A search over the share of Sn replaced by Ge for a given density of ScAuSn (half-Heusler)

We wanted to find the share of Sn replaced by Ge at which the density of ScAuSn (half-Heusler) came to 8.94 g/cm³, within 0.01 g/cm³, and answered this with SCAN calculations in VASP. Calculations were limited to the settings 0, 25, 50, 75 and 100 %.

Starting at 75 %, we found 8.85 g/cm³. Too low, but one run alone did not reveal which way to move. A run at 25 % followed and gave 9.01 g/cm³. A straight line through the last two runs reached the target at about 47 %. The nearest available setting was 50 %, which gave 8.94 g/cm³. This was within the tolerance of the target, and the search ended after three runs.